# Identifying a crystal with a given defect formation energy among carbon interstitials

The aim was to find, among 14 carbon interstitials, a crystal whose defect formation energy equals 1.050 eV to within 0.100 eV. Each candidate was calculated in turn using SevenNet-0 in SevenNet.

Prior calculations have established the maximum shift of a host atom of all the candidates, and we summarise them as follows.

```
candidate   crystal structure                                                                       defect  max. shift of a host atom (Å)
ScBC                 P6_3/mmc                                             C interstitial, cell of 25 atoms                           0.66
TiAl4Ni                  Amm2                                             C interstitial, cell of 37 atoms                           0.26
HfSiC2                    R3m  C interstitial, +2.25% biaxial strain in the (0001) plane, cell of 29 atoms                           0.56
Nb2CN                    Imm2                                             C interstitial, cell of 33 atoms                           0.18
SiSnC2                   P3m1                                             C interstitial, cell of 37 atoms                           0.72
Ti4C3N                  Pm-3m                                             C interstitial, cell of 33 atoms                           0.37
La2TiMoN4               P-6m2                                             C interstitial, cell of 33 atoms                           0.61
IrMo                     R-3m                                             C interstitial, cell of 33 atoms                           0.19
NbMoN2                  P-6m2                                             C interstitial, cell of 37 atoms                           0.63
Fe3N                   P6_322                                             C interstitial, cell of 25 atoms                           0.14
TiNbAlC                 P-3m1                                             C interstitial, cell of 33 atoms                           0.16
Al                        fcc                                             C interstitial, cell of 28 atoms                           0.04
TaC                 rock salt                                             C interstitial, cell of 33 atoms                           0.30
HfTa2Nb3N6               Amm2                                             C interstitial, cell of 25 atoms                           1.20
```

For carbon interstitials, previous calculations indicate that those with a larger maximum shift of a host atom mostly also have a higher defect formation energy, and the next candidate was chosen on this basis.

The first candidate, the C interstitial in NbMoN2, gave a defect formation energy of 1.493 eV. With the result above the target, the search moved to the C interstitial in HfSiC2, whose maximum shift of a host atom is smaller at 0.56 Å, and obtained 1.028 eV. This crystal thus satisfies the target of 1.050 eV and concludes the search.